Using PBEsol in VASP, I look for the strain along [11-20] under uniaxial stress at which W3Mo2N5 (P-6m2) reaches a density of 13.50 g/cm³, within 0.01 g/cm³. The settings I can compute are limited to -0.8, 0, +0.8 and +1.6 %.

At 0 %, the result is 13.46 g/cm³.

So far the result is too low. Because stretching a crystal usually lowers its density, the next run used −0.8 %. It gives 13.52 g/cm³. I found no setting that works. The target of 13.50 g/cm³ lies between the results for −0.8 % and 0 %, which are neighbours in the list, yet both miss the tolerance. Closest: −0.8 %, with 13.52 g/cm³. Linear interpolation puts the target near −0.53 %.